For GaAlN2 (P4/mmm), we vary the strain along [110] under uniaxial stress until the shear modulus matches 181.0 GPa to within 0.4 GPa, calculated with PBEsol in Quantum ESPRESSO 7.5. No setting other than -1.5, -0.75, 0, +0.75 and +1.5 % can be sampled.

A first calculation at 0 % returns 183.2 GPa. This is too high, and one run does not show which direction lowers it. A second run at +1.5 % gives 179.0 GPa. Linear estimation from the two latest runs gives about +0.79 %. The nearest available setting is +0.75 %, which returns 181.1 GPa. The result is close enough to the target of 181.0 GPa, so no further runs are needed.